For SrO (rock salt), the goal is a mean nearest-neighbour distance of 2.50 Å within 0.01 Å, and rigid-ion Morse calculations in LAMMPS are used to find the pressure that achieves it. Only the settings 0, 4, 8, 12 and 16 GPa were available for the calculations, and any answer must be drawn from them.

The first run, at 16 GPa, gives 2.45 Å.

The value so far was too low. Because pressure usually brings the atoms closer together, the next run used 8 GPa, which gave 2.50 Å.

That is close enough to the target of 2.50 Å, and the search is complete after two runs.